**Finding the biaxial strain in the (0001) plane that gives Zn3HgS4 (P3m1) a chosen in-plane stress**

Suppose we want the in-plane stress of Zn3HgS4 (P3m1) to be -2.89 GPa, within 0.30 GPa. At which biaxial strain in the (0001) plane does this happen? We find out through calculations with r2SCAN, run in the unnamed plane-wave code. Only -2, -1, +1 and +2 % are available as settings for the runs, and any answer must be chosen from among them.

To get started, we calculate at +1 % and obtain 1.25 GPa. With a value that is too high, we can use what physics tells us to pick the next setting. In this case more stretching needs more tensile stress, which points toward -2 %, and that setting gives -2.71 GPa. That result is close enough to the target, -2.89 GPa, and the search ends after two runs.